At what pressure does the density of ZrHfO4 (P-4m2) reach 8.72 g/cm³, within 0.02 g/cm³? We answer this with PET-OMAD-S calculations in UPET 0.3.1. Runs are limited to 0, 3, 6, 9 and 12 GPa, and no intermediate settings are available.

The first run, at 0 GPa, gives 8.41 g/cm³. Physically, pressure raises the density. As the value so far is too low, the next run was made with 3 GPa, which yields 8.55 g/cm³. A linear estimate from the last two results places the target near 6.6 GPa. We therefore run at 6 GPa, the closest available setting, and obtain 8.68 g/cm³. Since the last step moved toward the target but fell short, the next setting is 9 GPa, further along. The result is 8.80 g/cm³. Between the neighbouring settings 6 GPa and 9 GPa the result passes the target of 8.72 g/cm³, but neither of them falls within the tolerance. Of the two, 6 GPa comes closest, with 8.68 g/cm³. Interpolating linearly, the target would be reached at about 7.0 GPa.